Out of 10 crystals that contain fluorine, which one has a refractive index of 1.51, within 0.01? We calculate refractive index one candidate at a time with PBEsol in VASP. Before any of this, the crystal structures were relaxed using PBE.

The table below collects the band gap of the candidates, as found in earlier calculations.

| candidate | structure | band gap (eV) |
|---|---|---|
| Rb2CaMgF6 | Fm-3m | 6.58 |
| CsCdF3 | cubic perovskite | 3.08 |
| BaSr3F8 | Pm-3m | 6.35 |
| RbMgF3 | cubic perovskite | 6.73 |
| Sr3CdF8 | Pm-3m | 4.61 |
| MgF2 | rutile | 6.64 |
| BeF2 | P3_121 | 8.17 |
| CdF2 | rutile | 2.74 |
| SrCa2F6 | I4/mmm | 6.71 |
| K2SiF6 | Fm-3m | 7.11 |

Earlier results for crystals that contain fluorine show that those with a larger band gap mostly have a lower refractive index. We can use that to guide the choice. First up is BeF2: 1.34. Too low. Next is Sr3CdF8, whose band gap is smaller at 4.61 eV, and it gives 1.55. The value being too high, the search turns to BaSr3F8, which has a larger band gap (6.35 eV). Its calculated value is 1.51. That's within the tolerance of the target, so we have found our crystal.